At which biaxial strain in the (110) plane does the strain normal to the plane of Ti4Co5Ni (P4/mmm) reach 0.386 %, within 0.070 %? PET-OMat-S calculations in UPET are used to find out. Runs are available only at -1, -0.5, +0.5 and +1 %.

At +1 %, the starting point, the result is −0.725 %. Because a crystal that is stretched in a plane usually gets thinner across it, a value that is too low calls for a move toward +0.5 %. That run gives −0.367 %. From the last two runs, a straight line places the target at roughly −0.55 %, so the nearest available setting, −0.5 %, is run next and gives 0.365 %. This meets the target of 0.386 % within the allowed deviation. No further runs are needed.